The question is at which biaxial strain in the (0001) plane the strain normal to the plane of AlBAs2 (R3m) reaches 0.3 %, within 0.1 %. Calculations with TPSS in VASP answer it. Only the settings -2, -1, +1 and +2 % are available for runs.

Starting at +2 % gives a value of −0.7 %. The value so far is too low. It is known that a crystal that is stretched in a plane usually gets thinner across it. The next setting is chosen on the side this points to. That setting is +1 %. It gives −0.4 %. Drawing a straight line through the last two results gives about −1.3 %. The closest setting available is −1 %. It yields 0.4 %. This lies within the tolerance, and the search ends.